The aim of this series of runs is to find the strain along [0001] under uniaxial stress at which the mean nearest-neighbour distance of Ga2InP3 (P3m1) reaches 2.3709 Å, within 0.0010 Å. Each run is a PBEsol calculation in VASP 6.6.1. The settings available for runs are -3, -2, -1 and 0 %, and each run uses exactly one of them.

Starting at 0 %, the value obtained is 2.3797 Å. The result up to here was too high. Given that stretching a crystal usually moves its atoms apart, the appropriate next setting was -1 %, and it gave 2.3709 Å. As this lies within the tolerance of the target, the search ended at this point.